Which of 14 crystals that contain nitrogen has a band gap of 1.547 eV, within 0.100 eV? Each candidate is calculated in turn. The calculations use r2SCAN in VASP 6.6.1. Relaxation of the structures was done first, with PBE. Known values of the mean atomic mass for the candidates are these.

```
candidate  structure  mean atomic mass (u)
Hf3Ge3N8          Pm                 61.82
Si5GeN8           Pm                 23.22
GePbAsN         P3m1                 92.19
Zr2Hf3N5        R-3m                 78.80
YGaIn2N4          Cm                 55.54
YSc2N3          P2/m                 36.81
Al2B3PN4        Imm2                 17.34
La2PN           R-3m                 80.70
Ga3In5N8         P-4                 55.96
TaW2N3         P-6m2                 98.44
Si2PbN4           Cc                 45.63
GaAl3N4         R-3m                 25.84
TmN        rock salt                 91.47
ScInBN3        P-3m1                 35.43
```

Earlier results for crystals that contain nitrogen show a trend. Those with a higher mean atomic mass mostly have a smaller band gap. This guides the choice. The rule applies only to crystals that contain nitrogen. The first candidate is Si5GeN8. Its band gap comes out at 4.514 eV. The result is above the target. So a crystal with a higher mean atomic mass comes next: Zr2Hf3N5, at 78.80 u. It yields 0.000 eV. The last two results define a straight line. It reaches the target at a mean atomic mass of roughly 59.75 u. Hf3Ge3N8, at 61.82 u, is the nearest remaining crystal. It yields 1.606 eV. This is the crystal sought. The search is complete.